Using PBEsol in VASP, I looked for the thickness of a film with (110) faces that brings the electron affinity of CdO (zinc blende) to 4.82 eV, to within 0.03 eV. I should say that runs are possible at 5.4, 7.2, 9 and 10.7 Å and at nothing in between.

The first run was at 9 Å, with a result of 5.25 eV.

This is above the target, but a single run doesn't show which way to move. A second run at 5.4 Å gave 4.84 eV. This result is close enough to 4.82 eV, so no further runs are needed. The search took two runs in total.